Finding the biaxial strain in the (001) plane at which BaTiO3 (cubic perovskite) reaches a given volume per atom

Aim: find the biaxial strain in the (001) plane at which BaTiO3 (cubic perovskite) has a volume per atom of 12.887 Å³ (tolerance 0.020 Å³). Method: PBEsol, run in GPAW. The available settings are -0.8, 0, +0.8 and +1.6 %. No runs are possible between or beyond them.

The first calculation, at 0 %, comes out at 12.628 Å³.

The result is too low, and stretching a crystal usually gives it more volume. Moved to +0.8 % accordingly, which gives 12.761 Å³.

From a linear estimate the target lies at about +1.56 %. The run at +1.6 %, as near as is available, gives 12.898 Å³.

This is close enough to 12.887 Å³, so the search ends here, after three runs.